# Searching among films with (110) faces that contain arsenic for a chosen electron affinity

Which of 8 films with (110) faces that contain arsenic has an electron affinity of 4.8 eV, within 0.1 eV? The electron affinity is calculated with LDA in VASP, one candidate at a time.

The following table gives the mean nearest-neighbour distance for every candidate, taken from earlier calculations.

| candidate | crystal structure | film | mean nearest-neighbour distance (Å) |
|---|---|---|---|
| Ga2SbAs(110) | – | 9 Å, As at the surface | 2.500 |
| InAs(110) | zinc blende | 4.3 Å | 2.564 |
| In2SbAs(110) | – | 9 Å, As at the surface | 2.677 |
| MgSiAs2(110) | I-42d | 10.5 Å | 2.378 |
| AlAs(110) | zinc blende | 10.1 Å | 2.428 |
| In5Sb3As2(110) | – | 11 Å, As at the surface | 2.705 |
| Si6AsN5O3(110) | – | 14 Å, As at the surface | 1.701 |
| In3AsP2(110) | – | 12 Å, As at the surface | 2.518 |

For films with (110) faces that contain arsenic, earlier work suggests a general tendency: where the mean nearest-neighbour distance is larger, the electron affinity is mostly smaller. The search makes use of this.

1. Beginning with In3AsP2(110), the electron affinity is found to be 4.2 eV.
2. The result falls short of the target, and the search turns to a smaller mean nearest-neighbour distance. The choice is Si6AsN5O3(110), at 1.701 Å, which yields 4.8 eV.

This crystal is therefore the one sought, and the search ends here.